To find the strain along [001] under uniaxial stress at which NiSi2 (fluorite) has a volume per atom of 13.170 Å³ (within 0.005 Å³), I ran a series of PBEsol calculations in GPAW 26.7.0. Runs are possible at 0, +1.2, +2.4 and +3.6 % and at no other settings.

At +1.2 %, the calculation gives 13.133 Å³. Because stretching a crystal usually gives it more volume, and the current value is too low, the appropriate next step is +2.4 %. The run there gives 13.167 Å³. That is close enough to the target of 13.170 Å³, and the search concludes after two runs.